### Looking through aluminium-doped crystals that contain indium for a given change in volume per atom

I want to find which of 8 aluminium-doped crystals that contain indium has a change in volume per atom of -1.049 %, within 0.070 %. I calculate the change in volume per atom one candidate at a time with PET-MAD-S 1.6 in UPET 0.3.1. For reference, here is the distance to the site's neighbours of every candidate from earlier calculations.

| candidate | crystal structure | defect | mean distance to neighbours (Å) |
|---|---|---|---|
| ScInCu2 | Heusler | Al-doped, cell of 32 atoms | 2.617 |
| GaIn | CsCl type | Al-doped, cell of 32 atoms | 3.055 |
| ScInN2 | R-3m | Al-doped, cell of 28 atoms | 2.143 |
| InAg6Sn | P4/mmm | Al-doped, cell of 32 atoms | 2.908 |
| Ga2InN3 | R3 | Al-doped, cell of 24 atoms | 1.896 |
| GaInSb2 | Cm | Al-doped, cell of 32 atoms | 2.905 |
| Sc3InN4 | C2/m | Al-doped, cell of 32 atoms | 2.152 |
| Ga4In2As3P3 | P1 | Al-doped, cell of 36 atoms | 2.436 |

Among aluminium-doped crystals that contain indium, a larger distance to the site's neighbours has mostly gone with a larger change in volume per atom in earlier results, so I let that guide which candidate to try.

1. The first candidate is Al-doped ScInN2, and its change in volume per atom comes out as -1.693 %.
2. That is too low, so I take a crystal with a larger distance to the site's neighbours: Al-doped Ga4In2As3P3, with 2.436 Å. It gives -1.204 %.
3. Drawing a straight line through the two most recent results, the target corresponds to a distance to the site's neighbours of roughly 2.529 Å. Of the candidates left, Al-doped ScInCu2 (2.617 Å) is nearest, and its result is -1.172 %.
4. The value falls short, so the next candidate is Al-doped GaInSb2, with the larger distance to the site's neighbours of 2.905 Å. I get -0.218 %.

After four runs, I have not found a suitable crystal. The results and the search rule place the wanted distance to the site's neighbours between 2.617 Å and 2.905 Å, and no remaining candidate lies there. Al-doped ScInCu2 came closest, with -1.172 %.